**Setting the mean nearest-neighbour distance of AgTe3 (Im-3m) by variation of share of Te replaced by Se**

The aim is to find the share of Te replaced by Se that brings the mean nearest-neighbour distance of AgTe3 (Im-3m) to 2.8936 Å, within a tolerance of 0.0100 Å. The calculations are carried out with PBEsol in SIESTA. Only the settings 0, 33.3, 66.7 and 100 % were available for the calculations.

The initial run at 0 % returned 3.0299 Å.
Because the first run was made at the extreme setting and its result was too high, the search can proceed in one direction only. The run at 66.7 % followed and gave 2.8232 Å.
A linear estimate from the last two results places the target near 44 %. The run at 33.3 %, the closest setting available, gave 2.8972 Å.
The target is thus met within the tolerance, and the search concludes.